Mean nearest-neighbour distance of K3ZnH5 (I4/mcm) as a function of biaxial strain in the (001) plane

The goal is the biaxial strain in the (001) plane at which K3ZnH5 (I4/mcm) has a mean nearest-neighbour distance of 2.1426 Å, to within 0.0009 Å. Runs use PET-MAD-S 1.6 in UPET. Only the settings -1.5, -0.75, 0, +0.75 and +1.5 % are available for runs.

At 0 %, the calculation gives 2.1379 Å.

The value so far is too low. Since stretching a crystal usually moves its atoms apart, the next setting is +0.75 %, which gives 2.1432 Å.

This is within the tolerance, so the search ends.

The runs suggest, by interpolation, that exactly 2.1426 Å lies at about +0.665 %.